To find out at which biaxial strain in the (100) plane the density of TiWO5 (Amm2) equals 5.82 g/cm³ to within 0.03 g/cm³, a series of PET-OMat-S calculations was run in UPET 0.3.1. Only the settings -4.5, -3, -1.5 and 0 % were available for the runs.

A first run was made at -4.5 % and gave 6.00 g/cm³. It is known that stretching a crystal usually lowers its density. As the current value was too high, this pointed towards -1.5 %, and that run returned 5.66 g/cm³. Drawing a straight line through the last two results, the target would be reached at about -2.9 %. The closest setting available is -3 %, and it gives 5.82 g/cm³. This is close enough to the target of 5.82 g/cm³, so the search ended after three runs.